### Volume per atom of HfSe2 (CdI2 type) as a function of pressure

Calculations in GPAW with PBE+D3(BJ) are used here. They should find the pressure at which HfSe2 (CdI2 type) reaches a volume per atom of 23.09 Å³, within 0.10 Å³. Only a limited set of settings is available. It consists of 0, 1, 2 and 4 GPa.

The first run, at 0 GPa, gives 24.18 Å³. Here the result is too high. It is known that pressure lowers the volume per atom. Following this, we try 2 GPa. It yields 23.02 Å³. Close enough. The target of 23.09 Å³ is reached, and the search ends after two runs. Between the runs, an interpolation puts exactly 23.09 Å³ at about 1.88 GPa.